Here's a search for the strain along [100] under uniaxial stress at which SiO2 (C222_1) has a minimum direct gap of 6.303 eV (tolerance 0.004 eV). All runs are MS-B86bl, done in VASP. We can only run at -2, -1, 0, +1 and +2 %, which means the closest match among those is the best we can report.

At 0 %, the first calculation comes out at 6.269 eV. That's too low, and from one run there's no telling which way to go, so the second run is at +2 %. It gives 6.222 eV. Going by a straight line through the previous two points, the target should be near -1.4 %. At -1 %, the nearest setting on offer, the result is 6.289 eV. Drawing a straight line through the last two results puts the target at roughly -1.6 %. The closest available setting, -2 %, gives 6.305 eV. That sits within the tolerance of the target, so no further runs are needed. Total: four runs.